Which of 11 crystals of space group C2/c that contain oxygen has a maximum zone-centre phonon frequency without LO shift of 1034 cm⁻¹, within 20 cm⁻¹? Calculations with SevenNet-0 in SevenNet are run for one candidate at a time.

The table below lists the mean nearest-neighbour distance for each candidate. These values come from earlier calculations.

| candidate | mean nearest-neighbour distance (Å) |
|---|---|
| CdSi2SnO6 | 1.7678 |
| MgTiO3 | 1.8740 |
| CeSnO4 | 2.1085 |
| CuSi2SnO6 | 1.7205 |
| Sr2TeO5 | 2.0856 |
| SrZnSi2O6 | 1.7631 |
| Sn2TeO5 | 2.0357 |
| Ca2TeO5 | 2.0456 |
| Ba2TeO5 | 2.1275 |
| YMn2O4 | 2.0476 |
| CsLuC2O6 | 1.5612 |

Earlier work on crystals of space group C2/c that contain oxygen links the mean nearest-neighbour distance to the maximum zone-centre phonon frequency without LO shift inversely. Where the mean nearest-neighbour distance is larger, the maximum zone-centre phonon frequency without LO shift mostly falls. This guides the selection.

1. The first candidate is Ca2TeO5. Its maximum zone-centre phonon frequency without LO shift comes out as 686 cm⁻¹.
2. This result is too low. A crystal with a smaller mean nearest-neighbour distance is taken next. This is CdSi2SnO6, with a mean nearest-neighbour distance of 1.7678 Å, and it gives 968 cm⁻¹.
3. The last two results define a straight line that meets the target at a mean nearest-neighbour distance near 1.7028 Å. The candidate CuSi2SnO6, with 1.7205 Å, comes closest. The calculation gives 1022 cm⁻¹.

This crystal is therefore the one sought, and the search ends.